# Tuning the maximum atomic spin moment of VSe2 (sheet) by share of Se replaced by As

We want to find the share of Se replaced by As at which the maximum atomic spin moment of VSe2 (sheet) reaches 0.62 μB, within 0.01 μB. To answer this, we run calculations with PBEsol in VASP. We first relax all structures with PBE and then carry out the calculations on them. We can only run the calculations at 0, 4.17, 7.14 and 12.5 %.

The first run, at 4.17 %, gives 0.64 μB. The value lies above the target. Since a single run does not tell us the direction, we try 7.14 % next and obtain 0.67 μB. The direction of the last step is wrong, so we go to the other side, to 0 %, where the result is 0.62 μB. The search stops here, with three runs in total, because this value matches 0.62 μB closely enough.